Among 10 films with (010) faces, we seek one whose ionisation energy equals 4.95 eV within 0.08 eV. The ionisation energy is computed with LDA in VASP 6.6.1, for a single candidate per run.

Earlier calculations already give the band gap for every candidate. These values are collected in the following table.

| candidate | crystal structure | film | band gap (eV) |
|---|---|---|---|
| SiSn(010) | Imm2 | 8.4 Å, H-capped | 0.21 |
| Si2Ge3Sn(010) | Imm2 | 6.0 Å, H-capped | 0.90 |
| AlIn2Sb2As(010) | Imm2 | 19.8 Å | 0.35 |
| AlIn2SbAs2(010) | Imm2 | 4.3 Å | 0.95 |
| Pb2SeS(010) | C2/m | 4.2 Å | 1.52 |
| SrLiSb(010) | Pnma | 4.7 Å | 0.72 |
| HfSnS3(010) | Pnma | 3.7 Å | 1.92 |
| ZnCdSb3I(010) | Cc | 5.0 Å | 0.81 |
| ZnCdHgS3(010) | Imm2 | 5.9 Å | 1.32 |
| Sc2TiSiO7(010) | Cm | 8.6 Å | 3.87 |

To guide the choice, we rely on a trend seen in earlier results for films with (010) faces: where the band gap is larger, the ionisation energy is mostly higher as well.

The first calculation, for AlIn2Sb2As(010), gives 4.77 eV.

The result is below the target. We therefore choose a candidate with a larger band gap, namely SrLiSb(010) (0.72 eV), and obtain 3.49 eV.

The result for SrLiSb(010) moved away from the target, against the rule of thumb. So the band gap is not all that counts. We continue the search. We are below the target and go to a larger band gap: the calculation for Pb2SeS(010), with a band gap of 1.52 eV, yields 5.00 eV.

This value matches the target of 4.95 eV, so the crystal is the one sought, and we stop here.